The task is to find the biaxial strain in the (0001) plane at which the density of ScInN2 (R-3m) reaches 6.922 g/cm³, within 0.020 g/cm³. PBEsol calculations in VASP 6.6.1 provide the answer. The available runs cover -3.6, -2.4, -1.2 and 0 % and no settings in between.

A first calculation at 0 % returns 6.561 g/cm³. The current result is too low, and stretching a crystal usually lowers its density. The search therefore tries -2.4 % next and obtains 6.794 g/cm³. From the last two runs, a linear estimate gives about -3.7 %. The closest setting is -3.6 %, and it gives 6.915 g/cm³. That meets the target of 6.922 g/cm³ within the tolerance, and the search stops.